# Picking a crystal from crystals of space group P3m1 to match a set Fermi velocity

I search 10 crystals of space group P3m1 for a Fermi velocity of 4.956 ×10⁵ m/s, allowing 0.080 ×10⁵ m/s. One candidate at a time, I compute the Fermi velocity with optB88-vdW in CP2K. Here is the mean nearest-neighbour distance of each candidate as known from earlier calculations.

| candidate | mean nearest-neighbour distance (Å) |
|---|---|
| InAgNF | 2.21 |
| AlAgNF | 1.97 |
| HgSiBiN | 2.14 |
| CdHgAsCl | 2.68 |
| MoTeSe | 2.64 |
| TaVMo | 2.69 |
| TaNbMo | 2.79 |
| WTeSe | 2.64 |
| PtTeSe | 2.65 |
| NiPtRu2 | 2.59 |

Among crystals of space group P3m1, a larger mean nearest-neighbour distance has mostly gone with a higher Fermi velocity in earlier results, and this guides my choice. I begin with AlAgNF and get a Fermi velocity of 2.951 ×10⁵ m/s. To bring the value up I need a larger mean nearest-neighbour distance, so I calculate TaVMo (2.69 Å) and find 4.036 ×10⁵ m/s. The result is below the target. Next I try TaNbMo, whose mean nearest-neighbour distance is larger (2.79 Å), and obtain 4.951 ×10⁵ m/s. This crystal is the answer, and I need no further candidates.